Selecting from crystals of space group Pm-3m by density

The task: find one of 12 crystals of space group Pm-3m whose density is 7.45 g/cm³, within 0.30 g/cm³. We calculate candidates one by one with PBE in VASP 6.6.1.

The table gives the known mean atomic mass of each candidate.

```
candidate   mean atomic mass (u)
Ti3Sb4                        90
NdRh3B                        93
Yb3Be2                       107
AlO                           21
Hf3F2                        115
Ta4Rh                        165
WMo4                         114
Ge3BiH4                       54
ZnAg3Sb                      102
Cu6Mo                         68
ScPt3B                       128
NaHf3NbBi3                   160
```

We draw on earlier results for crystals of space group Pm-3m. In these, a higher mean atomic mass mostly means a higher density. That steers the choice. Candidate one is ScPt3B. The calculation gives 13.82 g/cm³. Above the target. Next comes Ge3BiH4, with a lower mean atomic mass of 54 u. It gives 6.78 g/cm³. Fit a straight line to the last two results. The target sits at a mean atomic mass of about 61 u. Cu6Mo, with 68 u, is the best match left and yields 4.80 g/cm³. The rule of thumb fails for Cu6Mo. Its value moves the wrong way. The mean atomic mass explains only part of the trend. The search continues. We need a higher value, so we move to a higher mean atomic mass. ZnAg3Sb has 102 u and gives 7.42 g/cm³. So this crystal is the one we want. The search ends.